Density of states near the Fermi level of CuW (P4/mmm) as a function of biaxial strain in the (001) plane

Runs in GPAW 26.7.0 with r2SCAN are used to find the biaxial strain in the (001) plane at which the density of states near the Fermi level of CuW (P4/mmm) comes to 0.62 states/eV per atom, to within 0.01 states/eV per atom. Crystal structures were relaxed with PBEsol before these calculations. Calculations are limited to -3, -2, -1 and 0 %.

A first run is made at 0 %. It gives 0.77 states/eV per atom.

Since the first run sat at the edge of the available settings and its value was too high, the remaining settings all lie on one side. Of these, -2 % is tried next and gives 0.67 states/eV per atom.

Drawing a straight line through the last two results puts the target near -3.0 %. At -3 %, the nearest available, the value is 0.62 states/eV per atom.

That meets the target of 0.62 states/eV per atom within the tolerance, so no further runs are needed.